SevenNet-0+D3(BJ) calculations in SevenNet, one candidate at a time, are used to find which of 9 crystals that contain selenium reaches a Young's modulus of 60.9 GPa within 1.0 GPa. Earlier calculations give the mean nearest-neighbour distance of each candidate:

```
candidate      structure  mean nearest-neighbour distance (Å)
In2Sb2Te5Se          R3m                                2.965
Sb2TeSe             P3m1                                2.943
BiSb3Te5Se            Cm                                2.972
ZnSe         zinc blende                                2.453
Al2GaInSe6            R3                                2.535
Be2HgSeS2           Imm2                                2.191
MgMnSe2            P-4m2                                2.536
ScSbTeSe2            R3m                                2.754
HfPtSnSe6           P3m1                                2.639
```

Guided by earlier results, in which crystals that contain selenium with a larger mean nearest-neighbour distance mostly show a lower Young's modulus, the search proceeds accordingly.

For ScSbTeSe2, the first candidate, the Young's modulus is 46.6 GPa. Too low. A smaller mean nearest-neighbour distance is needed, so MgMnSe2 (mean nearest-neighbour distance 2.536 Å) is calculated, giving 30.8 GPa. Contrary to the rule of thumb, MgMnSe2 moved the result away from the target. The mean nearest-neighbour distance alone does not decide, and the search goes on. To raise the result, the next candidate has a smaller mean nearest-neighbour distance: Be2HgSeS2 at 2.191 Å, yielding 77.3 GPa. This is too high, so a crystal with a larger mean nearest-neighbour distance follows: ZnSe (2.453 Å), giving 60.5 GPa. With this result, the crystal matching 60.9 GPa is found.